The aim is to find the pressure at which the band gap of Na3Y3Se5S (Cm) equals 1.78 eV to within 0.01 eV. Calculations were performed with PBEsol in the unnamed plane-wave code. Calculations are available only at 0, 1, 2 and 4 GPa.

A first run was made at 2 GPa. It gives 1.67 eV. The result lies below the target. A second run at 0 GPa, needed to establish the direction, gives 1.78 eV. This meets the target within the tolerance, so the search terminates.